We search 13 crystals of space group Pnma for one with an effective electron mass of 0.19 mₑ, give or take 0.03 mₑ, running PBE in VASP for one candidate at a time.

Earlier calculations supply the band gap of the candidates. They appear in the following table.

```
candidate  band gap (eV)
HfTeO5               1.4
ZrSO5                3.8
PbAs2S4              0.8
HfSeO5               2.7
Al2O3                4.3
CaZrO3               4.0
Sc2PbSe4             1.2
SnAs2S4              0.7
Bi2Te3               0.6
Sc2O3                2.0
LaTeCl               0.9
HfSO5                4.2
Sr2ZnS3              2.4
```

Within crystals of space group Pnma, earlier results show that a larger band gap mostly means a larger effective electron mass. The search relies on this rule for these crystals only. First candidate: HfSO5. Its effective electron mass comes out at 0.94 mₑ. We need a lower value and turn to Bi2Te3, with a smaller band gap of 0.6 eV. It returns 0.19 mₑ. This crystal fits 0.19 mₑ, so the search closes after two runs.